This search looked for the biaxial strain in the (10-10) plane that brought the volume per atom of AlIn3N4 (R3m) to 14.52 Å³, within 0.02 Å³, using SevenNet-0 calculations in SevenNet. The settings open to the runs were limited to -3, -2, -1 and 0 %.

A first run was made at 0 %, giving 14.69 Å³. The value so far was too high. Since stretching a crystal usually gives it more volume, the next run used -2 %, which gave 14.36 Å³. A linear estimate from the last two runs put the target at about -1.0 %, so the next run was at -1 %, the closest setting available. It gave 14.52 Å³. The result matched the target of 14.52 Å³ within the tolerance, and no further runs were made.